**Search among crystals of three elements for a crystal with a set band gap**

Among 10 crystals of three elements, a crystal with a band gap of 2.739 eV, within 0.200 eV, is sought. Candidates are calculated one after the other with LAK in VASP. For each candidate, the formation energy has been determined in earlier calculations. These values are collected in the table below.

```
candidate,structure,formation energy (eV/atom)
NbBiO4,I4_1/amd,-2.2129
NbRuMo2,F-43m,-0.0485
Al5BSb6,P3m1,-0.0320
NbWMo2,F-43m,-0.0397
GaAl3N4,P-4m2,-1.3617
SnSiO4,I-4,-2.3109
Al6AsN5,P31m,-1.2375
Li3SbS4,I-43m,-0.8869
Ga5As4P,I-4m2,-0.4984
TiNbB4,P6/mmm,-0.8951
```

The selection is guided by a trend seen in earlier results for crystals of three elements: where the formation energy is higher, the band gap is mostly smaller.

A first calculation was made for NbWMo2, giving 0.000 eV.

Since the result was too low, GaAl3N4 was chosen next for its lower formation energy of -1.3617 eV/atom. A value of 4.255 eV was obtained.

A linear estimate from the last two results places the target near a formation energy of -0.8907 eV/atom. The closest remaining candidate is Li3SbS4, at -0.8869 eV/atom, for which 2.711 eV was obtained.

This crystal is therefore taken to be the one sought, and the search is concluded after three runs.